Among 11 crystals that contain sulfur, we look for one with a density of 2.876 g/cm³, within 0.200 g/cm³. Each candidate is calculated in turn, using r2SCAN+rVV10 in the unnamed code. As a guide, the following table lists the mean atomic mass of each candidate, which is known beforehand.

| candidate | structure | mean atomic mass (u) |
|---|---|---|
| TaS2 | CdI2 type | 81.7 |
| KScS2 | P4/mmm | 37.0 |
| WS2 | I4_1/amd | 82.7 |
| WS2 | fluorite | 82.7 |
| MoS2 | 3R-MoS2 type | 53.4 |
| MoS2 | fluorite | 53.4 |
| SiGeS4 | Cmmm | 38.2 |
| MgS | P6_3mc | 28.2 |
| PtS2 | P6_3mc | 86.4 |
| LaTlS2 | P4/mmm | 101.9 |
| PtS2 | R3m | 86.4 |

We choose with a rule drawn from earlier results for crystals that contain sulfur: a higher mean atomic mass mostly means a higher density. Our first choice is WS2 (I4_1/amd). Its density is 7.897 g/cm³. The result lies above the target. We therefore move to KScS2, with a lower mean atomic mass of 37.0 u, and obtain 2.798 g/cm³. This result is within the tolerance of the target value, so the search stops, having needed two runs.